# Identification of a crystal with a specified elastic constant C33 among crystals of three elements

It is asked which of 11 crystals of three elements has an elastic constant C33 of 340.92 GPa, within 10.00 GPa. The elastic constant C33 is calculated with PET-OMAD-S in UPET 0.3.1 for one candidate at a time.

Values of the volume per atom are available from earlier calculations for all candidates and are summarised in the following table.

```
candidate  structure  volume per atom (Å³)
Ge6SeS5        P-3m1                  19.4
ScAlN2         P-4m2                  12.3
Mg7Te6Se        R-3m                  24.9
AgPtBi2        P-3m1                  23.8
Si3Sn2C5         R3m                  12.5
Zr2TiC3       I4/mmm                  11.9
GaAlN2          P3m1                  10.9
Ba2PI           R-3m                  39.0
TiNbN2           R3m                  12.4
Ti2TaRu3      P4/mmm                  14.6
AlB3P4          P3m1                  13.4
```

The selection makes use of the observation, from earlier results for crystals of three elements, that a larger volume per atom is mostly accompanied by a lower elastic constant C33.

1. A value of 491.07 GPa results for Zr2TiC3, the first candidate.
2. This result is too high, so a crystal with a larger volume per atom is taken next: Ge6SeS5, with a volume per atom of 19.4 Å³. It gives 95.45 GPa.
3. A linear estimate from the last two results puts the target at a volume per atom of about 14.7 Å³. The closest remaining candidate is Ti2TaRu3 (14.6 Å³), for which 342.31 GPa is obtained.

The result lies within the tolerance of the target, so this is the crystal that was looked for, and the search is concluded after three runs.